At which biaxial strain in the (0001) plane does the minimum direct gap of Ge3N4 (P31c) come to 2.36 eV, within 0.02 eV? This is answered with calculations in VASP, using LDA. Calculations are available only at -0.5, 0, +0.5 and +1 %.

The first setting tried is 0 %. The calculation gives 2.49 eV. The result is above the target. A single run gives no direction. So a second run follows at −0.5 %, and it gives 2.60 eV. By a linear estimate, the target lies at about +0.59 %. We take the nearest available setting, +0.5 %. The result is 2.37 eV. This value is close enough to 2.36 eV. The search ends after three runs.